### Matching a required shear modulus within a set of crystals with the cubic perovskite structure

Among 15 crystals with the cubic perovskite structure, the search looks for one with a shear modulus of 24 GPa, within 4 GPa. Each candidate is calculated separately with PET-OMAD-S in UPET. Earlier calculations give the mean nearest-neighbour distance of each candidate, listed below.

| candidate | mean nearest-neighbour distance (Å) |
|---|---|
| MgSnO3 | 2.16 |
| YAlRh3 | 2.41 |
| KTaO3 | 2.16 |
| BaNbO3 | 2.21 |
| CsPbI3 | 3.38 |
| NaZnF3 | 2.16 |
| RbMgF3 | 2.20 |
| GeSnO3 | 2.17 |
| KMgF3 | 2.16 |
| CaTiO3 | 2.08 |
| BaPbO3 | 2.33 |
| CsPbCl3 | 3.04 |
| BaZrO3 | 2.26 |
| CaWO3 | 2.13 |
| CsCdF3 | 2.42 |

In crystals with the cubic perovskite structure, the shear modulus is mostly lower when the mean nearest-neighbour distance is larger, as earlier results show. The search uses this trend to pick candidates.

The first candidate is CaWO3, with a shear modulus of 39 GPa.

Since the value is above the target, a crystal with a larger mean nearest-neighbour distance is chosen next. This is BaZrO3, at 2.26 Å, and it gives 93 GPa.

The rule of thumb fails for BaZrO3, whose result is further from the target. Other factors besides mean nearest-neighbour distance play a part, and the search continues. With the value too high, CsPbCl3 follows, with a larger mean nearest-neighbour distance of 3.04 Å. It yields 10 GPa.

With the value too low, CsCdF3 follows, with a smaller mean nearest-neighbour distance of 2.42 Å. It yields 26 GPa.

This crystal meets the target of 24 GPa, found after four runs.